# Matching a wanted Debye temperature within a set of crystals of space group Pmm2

The search covered 14 crystals of space group Pmm2, and the aim was a Debye temperature of 462.28 K, within 10.00 K. The Debye temperature was obtained for each candidate in turn with PET-OMat-S in UPET. The mean atomic mass of each candidate was already known and is listed in the following table.

| candidate | mean atomic mass (u) |
|---|---|
| GaAuAsP | 93.1 |
| CoCuAgSn | 87.3 |
| Cu2AgRh | 84.5 |
| VRe3P4 | 91.7 |
| Al5GaAs5P | 50.9 |
| AlInBiAs | 106.4 |
| Al2CoNi | 42.9 |
| CoAg2Au | 117.9 |
| Cd4TeSe2S | 95.9 |
| FeCo6Pd | 64.5 |
| Ga3InSbAs3 | 83.8 |
| Co4NiCu5Pt2 | 83.5 |
| Hf3V5N8 | 56.4 |
| Si5Ge3 | 44.8 |

In choosing among the candidates, use was made of earlier results for crystals of space group Pmm2: those with a higher mean atomic mass had mostly shown a lower Debye temperature.

The search began with VRe3P4, which gave 429.93 K.

This was too low, so a crystal with a lower mean atomic mass was taken next: CoCuAgSn, whose mean atomic mass was 87.3 u. It gave 249.89 K.

The calculation for CoCuAgSn went against the rule of thumb and led away from the target. Evidently more than the mean atomic mass mattered. The search went on. As the value was below the target, Al5GaAs5P was calculated next, having a lower mean atomic mass, 50.9 u. It gave 387.36 K.

The value lay below the target. The next candidate therefore had a lower mean atomic mass: Al2CoNi, with 42.9 u, which gave 481.47 K.

A straight line through the last two results put the target at a mean atomic mass of about 44.5 u. Of the candidates left, Si5Ge3 came nearest, at 44.8 u, and it gave 468.24 K.

This crystal matched the target, and the search was complete after five runs.